# Among crystals that contain aluminium, a crystal with the wanted formation energy

Among 11 crystals that contain aluminium, we look for one whose formation energy comes to -0.84 eV/atom, with a tolerance of 0.04 eV/atom. We compute the formation energy candidate by candidate, using PBEsol in SIESTA. Earlier calculations supply the mean nearest-neighbour distance for all candidates, and I list them here.

| candidate | structure | mean nearest-neighbour distance (Å) |
|---|---|---|
| LiMg2AlSe4 | I-42m | 2.473 |
| AlGa2AsP2 | I-4m2 | 2.395 |
| AlCuRu | Imma | 2.466 |
| ZnAlCd | P4mm | 2.676 |
| ScAlIn2N4 | I-4m2 | 2.147 |
| LuTa2AlSe8 | Cm | 2.450 |
| AlCo2Si2 | P-3m1 | 2.279 |
| ScAl4GaN6 | P3m1 | 1.920 |
| AlIn3Se4 | Pm-3m | 2.895 |
| Al3Cu | Cmmm | 2.729 |
| Al4InSb5 | Cm | 2.686 |

To choose the next candidate, I rely on earlier results for crystals that contain aluminium: those with a larger mean nearest-neighbour distance mostly have a higher formation energy.

We start with AlIn3Se4, whose formation energy comes out at -0.44 eV/atom. To bring the result down, we look for a crystal with a smaller mean nearest-neighbour distance. ZnAlCd, at 2.676 Å, gives 0.11 eV/atom. Against the rule of thumb, ZnAlCd takes us further from the target. The mean nearest-neighbour distance alone does not decide the outcome, and we go on. Because the result is too high, we move to a smaller mean nearest-neighbour distance and choose AlCo2Si2 (2.279 Å). Its result is -0.58 eV/atom. We fit a straight line to the last two results and obtain a mean nearest-neighbour distance of about 2.129 Å for the target. The closest remaining candidate, ScAlIn2N4 with 2.147 Å, gives -0.86 eV/atom. That is close enough to -0.84 eV/atom, and the search ends with this crystal.